# Screening crystals of two elements by maximum lasting d-shell moment

We look for a crystal with a maximum lasting d-shell moment of 4.725 μB, within 0.020 μB. There are 10 crystals of two elements to choose from. Each candidate is calculated on its own, with PBEsol+DMFT in w2dynamics 1.1.5 on the bands of Quantum ESPRESSO 7.5. Structure relaxation was a separate step. It used another method, r2SCAN. DMFT describes the paramagnet at 600 K. Here is the maximum instantaneous d-shell moment for each candidate, taken from earlier calculations.

```json
[
  {"candidate": "Ta3Nb (Fm-3m)", "max. instantaneous moment of a d shell (μB)": 1.7},
  {"candidate": "VS2 (rutile)", "max. instantaneous moment of a d shell (μB)": 1.9},
  {"candidate": "NiPt4 (I4/m)", "max. instantaneous moment of a d shell (μB)": 1.1},
  {"candidate": "Ti3Ga (Cu3Au type)", "max. instantaneous moment of a d shell (μB)": 1.7},
  {"candidate": "Fe2O3 (R-3c)", "max. instantaneous moment of a d shell (μB)": 4.7},
  {"candidate": "TiAl5 (R-3c)", "max. instantaneous moment of a d shell (μB)": 1.7},
  {"candidate": "Ti5S4 (I4/m)", "max. instantaneous moment of a d shell (μB)": 1.6},
  {"candidate": "Ni2W (Cmcm)", "max. instantaneous moment of a d shell (μB)": 1.0},
  {"candidate": "Ni3C (R-3c)", "max. instantaneous moment of a d shell (μB)": 1.1},
  {"candidate": "Ti3In (Cu3Au type)", "max. instantaneous moment of a d shell (μB)": 1.7}
]
```

Earlier results for crystals of two elements show a pattern. Those with a larger maximum instantaneous d-shell moment mostly have a larger maximum lasting d-shell moment. This guides our choice.

For Ni2W, the first candidate, the maximum lasting d-shell moment is 0.030 μB. This falls short. We try Fe2O3, with a larger maximum instantaneous d-shell moment of 4.7 μB. It gives 4.714 μB. This is the crystal we were looking for.